# Finding which of the films that contain scandium reach a wanted minimum direct gap

A minimum direct gap of 2.40 eV, within 0.10 eV, is the target. The 12 candidates are films that contain scandium, and each is calculated individually with r2SCAN in the unnamed code.

The candidates are listed below together with their mean nearest-neighbour distance. Each value is taken from earlier calculations.

```
candidate           crystal structure                    film  mean nearest-neighbour distance (Å)
ScInS2(11-20)                P6_3/mmc                   5.5 Å                                2.580
YSc3Ga2In3N9(010)                   –  7 Å, Ga at the surface                                2.181
ScGa3C3(11-20)                  P-6m2                   6.9 Å                                1.984
ScAlIn2N4(010)                     Cm                   3.4 Å                                1.899
ScPO4(100)                        I-4                  14.3 Å                                1.593
ScAlGaN3(11-20)                  P3m1                   6.4 Å                                1.886
ScAlN2(010)                    Pna2_1                   6.8 Å                                1.883
NaLi2Sc3N3Cl3(010)                 Cm                  15.0 Å                                2.197
Sc4InN5(110)                   I4/mmm                   6.8 Å                                2.206
ScInCdO4(11-20)                   R3m                   7.0 Å                                2.073
ScTaO4(100)                      Cmmm                  13.3 Å                                1.918
Sc2InN3(10-10)                  P-3m1                  11.1 Å                                2.126
```

Earlier results for films that contain scandium show that those with a larger mean nearest-neighbour distance mostly have a smaller minimum direct gap. This guides the choice of candidates. The search starts with YSc3Ga2In3N9(010), which gives 0.93 eV. Since the result is too low, ScAlGaN3(11-20) is chosen next for its smaller mean nearest-neighbour distance of 1.886 Å. It yields 2.36 eV. This value is within the tolerance. The search thus ends after two runs with this crystal.